### Finding a crystal with a set formation energy among crystals that contain copper

Among 13 crystals that contain copper, we look for one with a formation energy of 0.2511 eV/atom, to within 0.0400 eV/atom. Calculations use r2SCAN+rVV10 in VASP, one candidate per run. We start from the mean nearest-neighbour distance of each candidate, known from earlier calculations:

| candidate | structure | mean nearest-neighbour distance (Å) |
|---|---|---|
| CuIr | P4/mmm | 2.6288 |
| GaCuO2 | P4mm | 1.9771 |
| Ti3Cu | Cu3Au type | 2.7932 |
| Nb3Cu | Cmmm | 2.7089 |
| Cu2Ag2TeSe | P4mm | 2.6731 |
| ScCu2 | I4/mmm | 2.6511 |
| ZnCuO2 | P4mm | 1.9499 |
| CdCuPb2O4 | P4mm | 2.1578 |
| TiCu4Ru | F-43m | 2.4948 |
| CdCuO2 | P4/nmm | 2.0499 |
| CuO | Cmce | 1.9602 |
| CuAgHgSiSe4 | I-4 | 2.3994 |
| LaCuO3 | cubic perovskite | 2.0749 |

We choose candidates with one rule in mind: in earlier results for crystals that contain copper, those with a larger mean nearest-neighbour distance mostly had a higher formation energy.

The first candidate is TiCu4Ru, with a formation energy of -0.0400 eV/atom. That's too low, so next is a crystal with a larger mean nearest-neighbour distance: CuIr, at 2.6288 Å. It gives 0.2697 eV/atom. This is the crystal we were looking for, so the search ends here.